## Progress on a search of crystals that contain calcium by band gap

Among 10 crystals that contain calcium, we want one with a band gap of 0.532 eV, accepting a deviation of up to 0.090 eV. The candidates are run one by one with LDA in GPAW 26.7.0.

Below are the values of formation energy for all candidates, as obtained in earlier calculations.

| candidate | structure | formation energy (eV/atom) |
|---|---|---|
| Ba2Sr2CaO5 | Cm | -2.9378 |
| Ca2TiMnO6 | P4/mmm | -2.9983 |
| Ca2Pt3O8 | R-3m | -1.7212 |
| BaCaHf2O6 | P4/mmm | -3.6265 |
| Ca2Zn2SeS3 | P3m1 | -1.2925 |
| CaLi2 | cubic Laves | -0.0143 |
| Ca2ScTaO6 | P4/mmm | -3.4190 |
| Ca4SiIBr3 | P-43m | -1.3611 |
| CaYGeH | P-6m2 | -0.5707 |
| CaZn2Sb2 | P-3m1 | -0.4544 |

We let earlier results guide the search. For crystals that contain calcium, those with a higher formation energy have mostly shown a smaller band gap.

A first run for Ba2Sr2CaO5 yields 2.241 eV. That is too high, so the next candidate should have a higher formation energy. We chose Ca4SiIBr3, whose formation energy is -1.3611 eV/atom, and it gives 0.376 eV. Too low. We therefore moved to a lower formation energy and took Ca2Pt3O8, with -1.7212 eV/atom. It yields 0.990 eV. The search has ended without a match. Taken together, the results so far and the rule that guided the search place the wanted crystal at formation energy between -1.7212 eV/atom and -1.3611 eV/atom, but none of the untried candidates falls in that range. The nearest result came from Ca4SiIBr3, at 0.376 eV.